Finding the share of Se replaced by Te that gives HfTiSe4 (single layer) the wanted lattice parameter a

The question was at which share of Se replaced by Te the lattice parameter a of HfTiSe4 (single layer) comes to 3.88 Å, within 0.01 Å. I answered it by calculations with SevenNet-0 in SevenNet 0.13.0. The calculations can only be carried out at 0, 25, 50, 75 and 100 %, so the answer is limited to these settings.

The starting point was 50 %, where the result was 3.73 Å. Since the value was too low and the direction was not yet known, I made a second run at 100 %, obtaining 3.89 Å.

As this is within the tolerance, no further runs were needed. The search took two runs in total. Interpolating between the runs, exactly 3.88 Å would be reached at about 96.9 %.